Finding the pressure for a target volume per atom in TiSi (Pnma)

We look for the pressure that brings the volume per atom of TiSi (Pnma) to 14.062 Å³ (tolerance 0.030 Å³), calculating with PBEsol in VASP 6.6.1. The calculations can be run at 0, 2.5, 5 and 7.5 GPa and at no other settings.

A first run at 0 GPa yields 14.504 Å³. So far the result is too high. It is known that pressure lowers the volume per atom, so 5 GPa is the next setting to try. It gives 14.070 Å³. That is close enough to the target of 14.062 Å³, and no further runs are needed.